### Dependence of the mean nearest-neighbour distance of ZrTi3O8 (Cmmm) on share of O replaced by S

At which share of O replaced by S does the mean nearest-neighbour distance of ZrTi3O8 (Cmmm) come to 2.07 Å, within 0.01 Å? The question is addressed by calculations with PBE+U, carried out in SIESTA 5.4.2. Runs can be carried out at 0, 25, 62.5, 75 and 100 %, and at no other settings.

A first calculation is made at 75 % and gives 2.20 Å. With the result above the target and no direction yet known, a second run at 100 % is needed. It gives 2.42 Å. From a straight line through the latest two points, the target is expected at about 60 %. The next run therefore uses 62.5 %, the closest available setting, and yields 2.10 Å. Since the last step did not go far enough, the setting is moved further in the same direction, to 25 %, where the result is 2.07 Å. This lies within the tolerance, and the search ends.